The pressure required for the volume per atom of ZnCd2S3 (Imm2) to reach 22.566 Å³, within a tolerance of 0.080 Å³, is located by a series of r2SCAN+D4 runs in the unnamed code. The search was confined to the discrete settings 0, 1.5, 3 and 6 GPa.

The first run, at 0 GPa, gives 23.012 Å³. The value obtained so far was too high. Since pressure lowers the volume per atom, the search was moved to 1.5 GPa, where 22.533 Å³ was obtained. With this value, the target of 22.566 Å³ is reached within the tolerance after two runs, and the search was stopped.